Calculations with PET-MAD-S 1.6, run in UPET, are used to find the thickness of a film with (100) faces that brings the mean nearest-neighbour distance of MgZnO2 (Pmn2_1) to 1.902 Å, allowing 0.001 Å either way. Only certain settings are open to the calculations here, namely 4.9, 6.5, 8.2 and 9.8 Å.

A first calculation at 8.2 Å comes out at 1.917 Å. Too high, then. Since one result says nothing about the direction of change, a further run follows at 9.8 Å, producing 1.924 Å. The last step went the wrong way, so the next run is at 6.5 Å, on the other side. It gives 1.902 Å. This falls within the tolerance of the target, and the search ends after three runs.